In this exercise I search 10 films with (100) faces that contain ruthenium for a density of states near the Fermi level of 1.2 states/eV per atom, within 0.1 states/eV per atom, calculating one candidate at a time with r2SCAN in the unnamed code.

The table below lists the mean nearest-neighbour distance of each candidate, taken from earlier calculations.

| candidate | crystal structure | film | mean nearest-neighbour distance (Å) |
|---|---|---|---|
| Al3NiRu(100) | I4mm | 10.7 Å | 2.47 |
| NiRuSiSn(100) | Pmn2_1 | 3.7 Å | 2.35 |
| PtRu3(100) | Imm2 | 8.1 Å | 2.58 |
| RuB2(100) | Pmmn | 5.7 Å | 1.85 |
| Rh2Ru5(100) | C2/m | 8.8 Å | 2.57 |
| SrRu2As2(100) | I4/mmm | 8.3 Å | 2.57 |
| CaRuO3(100) | Pnma | 11.1 Å | 2.02 |
| Zn3Ru(100) | – | 7 Å, Zn at the surface | 2.55 |
| Al4CuRu(100) | I422 | 11.9 Å | 2.48 |
| Nb7Ru(100) | I4/mmm | 4.6 Å | 2.65 |

For films with (100) faces that contain ruthenium, a larger mean nearest-neighbour distance has mostly gone with a higher density of states near the Fermi level in earlier results, and this guides my choice.

I begin the search with Al4CuRu(100) and obtain 0.4 states/eV per atom. The result is below the target. I therefore choose Nb7Ru(100), with a larger mean nearest-neighbour distance of 2.65 Å, and get 1.3 states/eV per atom. So this crystal is the one I wanted, and I stop here.